### Screening crystals of space group P4/mbm that contain germanium for a wanted volume per atom

Target: a volume per atom of 16.560 Å³, within 0.300 Å³, for one of 11 crystals of space group P4/mbm that contain germanium. Calculations are done one at a time with r2SCAN in VASP. Already available for all candidates is the mean atomic mass:

```
candidate	mean atomic mass (u)
Al3Ge2	45
Ga3Ge2	71
GeSeS	61
Li3Ge2	33
Li2Ge5	54
FeGePb	112
Zn3Ge2	68
Hf3Ge2	136
Tl3GeF7	74
Ge2Sn3	100
CsGeI3	117
```

Guide for the choice: in earlier results for crystals of space group P4/mbm that contain germanium, mean atomic mass and volume per atom mostly rise together.

First candidate: Ge2Sn3, with a volume per atom of 23.926 Å³. To bring the value down, Zn3Ge2 is chosen (mean atomic mass 68 u, lower). Result: 17.404 Å³. A straight line through the last two results puts the target at a mean atomic mass of about 64 u. Nearest among those left is GeSeS (61 u), which gives 20.929 Å³. GeSeS does not fit the trend and moves the value away from the target. The mean atomic mass cannot be the whole story. To bring the value down, Al3Ge2 is chosen (mean atomic mass 45 u, lower). Result: 17.456 Å³. By a straight-line estimate the target lies at a mean atomic mass of about 41 u. Next is Li3Ge2 (33 u), the closest left: 16.627 Å³. Match found. The search ends with this crystal.